Among 12 crystals of space group Imm2 that contain nitrogen, I searched for one whose lattice parameter c is 5.05 Å to within 0.06 Å. Each candidate was calculated separately with PBE+D3(BJ) in VASP. I list the candidates with their mean atomic mass, which was available before the search.

```
candidate   mean atomic mass (u)
InB7PN7                     20.0
GaB3As2N2                   35.0
ScAlB10N12                  14.5
AlB7PN7                     14.5
ScB7N8                      14.5
Ga3AlN4                     36.5
Al4AsPN2                    30.2
Ga4PN3                      44.0
Sc3B5N8                     18.8
AgS2N                       46.5
GaB7PN7                     17.2
GaB3P2N2                    24.0
```

I guide the choice by a trend seen in earlier results for crystals of space group Imm2 that contain nitrogen: those with a higher mean atomic mass mostly have a larger lattice parameter c. My first calculation was for Al4AsPN2. It gave 6.44 Å. The result is above the target. Next came ScAlB10N12, with a lower mean atomic mass of 14.5 u, which gave 4.57 Å. Linear estimate: mean atomic mass of about 18.5 u. Nearest remaining candidate: Sc3B5N8, 18.8 u. Result: 4.79 Å. By a linear estimate from the last two results, the target corresponds to a mean atomic mass near 23.9 u. The closest candidate left is GaB3P2N2, at 24.0 u. It gave 5.09 Å. This is the crystal the search was meant to find, and no further candidates need checking.